For GaIn3Pt2 (P-4m2), the lattice parameter c is to be brought to 6.26 Å, within 0.01 Å, by choosing the pressure. Calculations with PET-OMAD-S in UPET at different settings settle the question. Here the available settings are 0, 1.5, 3 and 4.5 GPa, and results exist for no others.

The first run, at 0 GPa, gives 6.28 Å. As the value we have is too high, we use the fact that pressure usually shortens the lattice parameters to decide where to go next. This points to 3 GPa, for which the calculation gives 6.22 Å.

A straight line through the last two runs reaches the target at about 1.0 GPa. The nearest available setting is 1.5 GPa, which gives 6.25 Å. This is within the tolerance, so the search ends here after three runs.